# Finding the biaxial strain in the (001) plane that gives CaMgSi2O6 (C2/c) a chosen volume per atom

We want the volume per atom of CaMgSi2O6 (C2/c) to come to 10.759 Å³, give or take 0.030 Å³, by changing the biaxial strain in the (001) plane. Each run is a calculation with MACE-MPA-0+D3(BJ) in MACE. Only the following settings are available for runs: -2, -1, 0, +1 and +2 %.

A first calculation at +2 % yields 11.456 Å³. Our current result is too high. We know that stretching a crystal usually gives it more volume, and this tells us to move to +1 %. There the value is 11.271 Å³. From a straight line through the last two points we estimate -1.8 %. The closest setting available is -2 %, giving 10.757 Å³. That is within the tolerance, and the search is complete.